## Finding the pressure that gives AlRh (CsCl type) a desired elastic constant C12

At which pressure does the elastic constant C12 of AlRh (CsCl type) come to 184.31 GPa, within a tolerance of 1.00 GPa? To answer this, a series of PBEsol calculations was run in Quantum ESPRESSO 7.5. Calculations are available only at 0, 1.5, 3 and 6 GPa, so the answer can be given only in terms of these settings.

A first calculation at 0 GPa gives a value of 162.68 GPa.

The opening run used a setting at the limit of the range, and its value turned out to be too low. This left only one side of the range open, so the search moved on to 3 GPa, where the value was 173.44 GPa.

Drawing a straight line through the two most recent runs places the target at roughly 6.0 GPa, so the next run is made at the nearest available setting, 6 GPa, and gives 184.24 GPa.

With this value inside the tolerance, the search is complete, having taken three runs in total.